At which pressure does the minimum direct gap of CsGeI2Br (Pmmm) come to 1.832 eV, within a tolerance of 0.009 eV? To answer this, a series of PW91 calculations was run in VASP. Calculations are available only at 0, 0.5, 1 and 2 GPa, so the answer can be given only in terms of these settings.

At 2 GPa, the initial run produces 1.700 eV.

The opening run used a setting at the limit of the range, and its value turned out to be too low. This left only one side of the range open, so the search moved on to 0.5 GPa, where the value was 1.833 eV. This falls within the tolerance around the target of 1.832 eV, so the search closes after two runs.